Finding a crystal with a set density among crystals that contain phosphorus

This search covers 9 crystals that contain phosphorus. The target is a density of 3.508 g/cm³, with a tolerance of 0.090 g/cm³, and I calculate the candidates singly with r2SCAN in VASP.

The mean atomic mass of each candidate is already known and is listed below.

| candidate | structure | mean atomic mass (u) |
|---|---|---|
| AlIn3AsP3 | P3m1 | 67 |
| GaSiP | R3m | 43 |
| In2BAsP2 | Imm2 | 63 |
| Ru8Ge2BP | I4mm | 83 |
| BaSrHgP2 | Cmc2_1 | 97 |
| AlIn3P4 | Cm | 62 |
| K4MgAsP | R3m | 41 |
| Ca3Ag3SbP2 | P-6 | 70 |
| MgAs2P2 | P2_1/c | 47 |

Earlier results for crystals that contain phosphorus indicate that the density tends to be higher when the mean atomic mass is higher, so I chose candidates with this in mind.

The first calculation, for MgAs2P2, gives 3.632 g/cm³. Above target, so the next candidate is GaSiP, with a lower mean atomic mass of 43 u. It gives 3.533 g/cm³. This is the crystal I was looking for, so the search ends after two runs.